What biaxial strain in the (100) plane puts the strain normal to the plane of ZrHf3O8 (Pmm2) at −0.7 %? Within 0.1 % is good enough. We try settings one by one with PET-MAD-S 1.6 in UPET. Runs are possible at -1.6, -0.8, +0.8 and +1.6 %. That's the full list.

We start at +1.6 %. That gives −1.2 %. Right now we are too low. Here is the physics: a crystal that is stretched in a plane usually gets thinner across it. That points to −0.8 %. The result is 0.6 %. Put a straight line through those two points. The target sits at roughly +0.93 %. We run +0.8 %, the nearest setting, and get −0.6 %. That is inside the tolerance. We end the search after three runs.